### Candidate search for a given formation energy among crystals of space group Pmm2

The question is which of 13 crystals of space group Pmm2 reaches a formation energy of −0.558 eV/atom within 0.100 eV/atom. Calculations with PBEsol in VASP address one candidate at a time.

Previously calculated mean nearest-neighbour distances of the candidates are as follows.

| candidate | mean nearest-neighbour distance (Å) |
|---|---|
| PtRuW2 | 2.721 |
| Zr2NbGeO8 | 2.003 |
| Ga4BiSb3 | 2.658 |
| Sr2ZrPbO6 | 2.170 |
| CoAg3 | 2.729 |
| GaIn3SbN3 | 2.186 |
| GaSb3As3P | 2.596 |
| CaTi2PbO6 | 1.965 |
| Ga2In2SbAs3 | 2.545 |
| Mn2Co2Ni3Pd | 2.456 |
| Sr2ZrTiO6 | 2.079 |
| In4BiSbP2 | 2.656 |
| YGaTe2H2 | 2.303 |

For crystals of space group Pmm2, earlier results indicate that mean nearest-neighbour distances and formation energies mostly rise together. Candidates are chosen accordingly.

GaIn3SbN3 is calculated first: 0.062 eV/atom. Too high. Next is Sr2ZrTiO6, with the smaller mean nearest-neighbour distance of 2.079 Å, giving −3.307 eV/atom. A straight line through the last two results puts the target at a mean nearest-neighbour distance of about 2.166 Å. Nearest among those left: Sr2ZrPbO6 (2.170 Å), giving −2.541 eV/atom. The search ended without a match. The results so far and the search rule place the wanted mean nearest-neighbour distance between 2.170 Å and 2.186 Å. No untried candidate falls in that range. The closest result was for GaIn3SbN3, at 0.062 eV/atom.